The question was at which thickness of a film with (0001) faces the mean nearest-neighbour distance of Co (hcp) would reach 2.385 Å, within 0.002 Å, and we answered it with PBEsol calculations in VASP. Only the settings 4, 7.9, 11.9 and 15.8 Å are admissible for the calculations.

The first run, at 11.9 Å, gave 2.398 Å. The value was above the target, but a single point did not show the direction, so we tried 4 Å next and got 2.359 Å.

We had the target bracketed by 4 Å and 11.9 Å, so we picked 7.9 Å from the range between them and got 2.384 Å. That fell inside the tolerance, and we were done after three runs.